Using r2SCAN in VASP, we calculate the maximum zone-centre phonon frequency without LO shift of 11 crystals of two elements one at a time until one reaches 447.6 cm⁻¹, within 30.0 cm⁻¹. The following table gives the mean nearest-neighbour distance of every candidate, as found in earlier calculations.

```
candidate            mean nearest-neighbour distance (Å)
LaH2 (fluorite)                                   2.4513
FeS2 (Pnnm)                                       2.2125
YNi2 (cubic Laves)                                2.6641
Co2Rh (CdI2 type)                                 2.5083
ScSb (rock salt)                                  2.9450
Si2Ge (Imm2)                                      2.3690
LiAg (CsCl type)                                  2.7237
ThSn (CsCl type)                                  3.3603
HgN2 (C2/m)                                       1.8641
SiO2 (rutile)                                     1.7619
LuAl2 (cubic Laves)                               2.8812
```

To decide which candidate to try, we rely on earlier results for crystals of two elements, in which those with a larger mean nearest-neighbour distance mostly have a lower maximum zone-centre phonon frequency without LO shift. For the first candidate, ScSb, the calculation gives 211.6 cm⁻¹. As this falls short, the next choice is LuAl2, whose mean nearest-neighbour distance of 2.8812 Å is smaller, and its result is 430.2 cm⁻¹. The search is thus finished after two runs, since this crystal is the one we set out to find.